# Effect of pressure on the density of CuPt (P4/mmm)

To find the pressure that gives CuPt (P4/mmm) a density of 16.969 g/cm³ (within 0.040 g/cm³), we ran a series of PBEsol calculations in VASP. Only the settings 0, 3, 6, 9 and 12 GPa can be used here, so any value in between has to be judged from these runs.

Run 1 is at 9 GPa and yields 16.778 g/cm³. At this point the result is too low. It is known that pressure raises the density. Following that, the next run uses 12 GPa, and the value there is 16.962 g/cm³. That result is close enough to the target, and the search ends.